**Adjusting the pressure to reach a set lattice parameter a in SrRuO3 (cubic perovskite)**

The pressure at which the lattice parameter a of SrRuO3 (cubic perovskite) attains 3.9262 Å, within 0.0040 Å, was located by means of PBE calculations in VASP. Runs are available at 0, 3, 6 and 12 GPa and at no other settings.

The first calculation, at 0 GPa, gave 3.9739 Å. The current result was too high, and given that pressure usually shortens the lattice parameters, the appropriate next setting was 6 GPa. This run returned 3.9270 Å. With this value inside the tolerance, the search was concluded.